Calculations with PET-MAD-S 1.6 in UPET 0.3.1 are used to determine the thickness of a film with (100) faces at which KCuS2 (Cmcm) has a mean nearest-neighbour distance of 2.428 Å, to within 0.001 Å. Calculations are available only at the following settings: 5.4, 8.1, 10.8 and 13.5 Å.

We begin at 10.8 Å, where the calculation yields 2.436 Å. Being above the target, this result calls for a second run to fix the direction. At 5.4 Å, the value is 2.418 Å. The runs at 5.4 Å and 10.8 Å enclose the target. A calculation at 8.1 Å, between them, gives 2.428 Å. With the result now inside the tolerance, the search ends. It required three runs in all.